## Finding the strain along [0001] under uniaxial stress that gives CoCuAg2 (R3m) the wanted density

Here we search for the strain along [0001] under uniaxial stress at which the density of CoCuAg2 (R3m) equals 9.618 g/cm³ to within 0.006 g/cm³, using PET-OMat-S in UPET. Calculations are only available at the following settings: -3, -2, -1 and 0 %.

Our first run is at 0 % and gives 9.533 g/cm³.

The value so far is too low. Since stretching a crystal usually lowers its density, the next setting to try is −2 %, which gave 9.618 g/cm³.

With that, the result is within the tolerance and the search is done.